At which pressure does the minimum optical phonon frequency of TiAl (WC type) reach 236.5 cm⁻¹, within 0.6 cm⁻¹? Calculations with MEAM in LAMMPS answer this. Only the values 0, 4, 8 and 12 GPa can be sampled in the calculations.

The first run, at 0 GPa, gives 232.1 cm⁻¹. Run one used the outermost setting, and the value came out too low. The remaining settings are all on one side. The search moved to 4 GPa. This run gave 236.6 cm⁻¹. This value is close enough to the target. The search is complete after two runs.